## The mean nearest-neighbour distance of LaCo5 (P6/mmm) as a function of pressure

The aim is to find the pressure that brings the mean nearest-neighbour distance of LaCo5 (P6/mmm) to 2.4903 Å within 0.0030 Å, using MACE-MPA-0 calculations performed in MACE 0.3.16. The available runs are restricted to the settings 0, 3, 6, 9 and 12 GPa.

The initial run is made at 12 GPa and gives 2.4783 Å.

The last value was too low. Because pressure usually brings the atoms closer together, the search continued at 9 GPa, where the value is 2.4901 Å.

This lies within the tolerance, and the search is complete after two runs.